The question considered here is which of 10 crystals of four elements reaches a volume per atom of 14.7 Å³ to within 0.7 Å³. Calculations in UPET 0.3.1 with PET-OMAD-S address it, candidate by candidate. The table below gives the mean atomic mass of the candidates, known before the search begins.

```
candidate	structure	mean atomic mass (u)
Mg3ZnGe4Te12	Pm	98
CuAu3Sn2Sb2	P2	142
Ti2Al2RhRu3	P4/mmm	69
TaV2MoGe2	P4mm	87
SnPbSbCl	Amm2	121
ZrW2MoN4	P2/m	76
Al2Ga2P3N	Pm	38
AlGa2BN4	P3m1	29
MgHfAl4N6	Cm	33
Zn2HgTe2Se	I-4m2	111
```

In selecting candidates, use is made of the observation, based on earlier results for crystals of four elements, that a higher mean atomic mass is mostly associated with a larger volume per atom. The search begins with Ti2Al2RhRu3, for which the calculation gives 13.7 Å³. The result is below the target, which points to a crystal with a higher mean atomic mass. For ZrW2MoN4, with a mean atomic mass of 76 u, the value obtained is 10.4 Å³. The value obtained for ZrW2MoN4 moved in the wrong direction, indicating that the mean atomic mass is not all that governs the result. Since the result falls short of the target, the next candidate is chosen with a higher mean atomic mass. This is Mg3ZnGe4Te12, with a mean atomic mass of 98 u, and its calculation yields 28.7 Å³. A straight line through the last two results places the target at a mean atomic mass of about 81 u. Of the remaining candidates, TaV2MoGe2 comes nearest, with 87 u, and it gives 14.6 Å³. This crystal is therefore the one that was sought, and the search ends after four runs.